# Determination of the biaxial strain in the (110) plane that yields a target volume per atom in Ir (fcc)

At which biaxial strain in the (110) plane does the volume per atom of Ir (fcc) attain 13.656 Å³, within a tolerance of 0.060 Å³? This question is addressed by MEAM calculations in LAMMPS. In the present work, only the settings -3, -1.5, 0, +1.5 and +3 % were accessible to calculation.

The first run, at 0 %, gives 14.156 Å³. The current value is too high. As stretching a crystal usually gives it more volume, the appropriate next setting is -3 %, for which the calculation returned 13.623 Å³. This falls within the tolerance, and the search is accordingly concluded. From the interpolated results, exactly 13.656 Å³ corresponds to a setting of about -2.81 %.